### Finding the pressure at which KLaHf2O6 (Amm2) reaches a target mean nearest-neighbour distance

I looked for the pressure that brings the mean nearest-neighbour distance of KLaHf2O6 (Amm2) to 2.1623 Å, within 0.0007 Å, using PBEsol in VASP and trying one setting after another. Runs are possible only at 0, 2, 4 and 8 GPa, so that is the set of settings to choose from.

At 0 GPa, the first calculation came out at 2.1765 Å. The value so far was too high, and since pressure usually brings the atoms closer together, the next setting had to lie on the side that corrects this. I chose 2 GPa, which gave 2.1726 Å. The last two runs, joined by a straight line, point to about 7.3 GPa. I ran the nearest setting available, 8 GPa, which came out at 2.1626 Å. Since this lies within the tolerance, the search was complete after three runs.